This section finds, by PBE calculations in VASP 6.6.1, the strain along [010] under uniaxial stress at which the band gap of KLiTa2O6 (Pmm2) comes within 0.009 eV of 2.213 eV. Calculations are available only at -1.6, -0.8, 0, +0.8 and +1.6 %.

The first run, at 0 %, gives 2.172 eV. This is too low. The direction of the dependence is not yet known, so a second run is made at +0.8 %. It gives 2.130 eV.

The straight line through the previous two results meets the target at roughly -0.78 %, so the next run is at -0.8 %, the closest setting available. It gives 2.216 eV. This satisfies the tolerance for the target value 2.213 eV, and the search ends after three runs.